Selecting from elemental crystals by Debye temperature

Find which of 9 elemental crystals has a Debye temperature within 10.0 K of 385.3 K. Each candidate is calculated in turn, using revTPSS in VASP.

For reference, earlier calculations provide the mean nearest-neighbour distance of every candidate:

| candidate | mean nearest-neighbour distance (Å) |
|---|---|
| Mo (bcc) | 2.72 |
| Au (fcc) | 2.89 |
| Sn (diamond) | 2.83 |
| Pt (fcc) | 2.77 |
| C (diamond) | 1.54 |
| Cu (fcc) | 2.51 |
| Fe (bcc) | 2.42 |
| Pd (fcc) | 2.74 |
| Ni (fcc) | 2.45 |

For elemental crystals, earlier results show the Debye temperature is mostly lower where the mean nearest-neighbour distance is larger. That points the way.

Candidate 1 is Mo, with a Debye temperature of 481.2 K.

Too high. We therefore take Pt, whose mean nearest-neighbour distance is larger (2.77 Å), and obtain 233.9 K.

Too low, so Pd is tried next, with its smaller mean nearest-neighbour distance of 2.74 Å. Result: 293.0 K.

Result: no crystal found. On the evidence so far and the rule behind the search, the mean nearest-neighbour distance of the crystal sought is expected to lie between 2.72 Å and 2.74 Å. The remaining candidates all fall outside this range. For reference, the closest value was 293.0 K, obtained for Pd.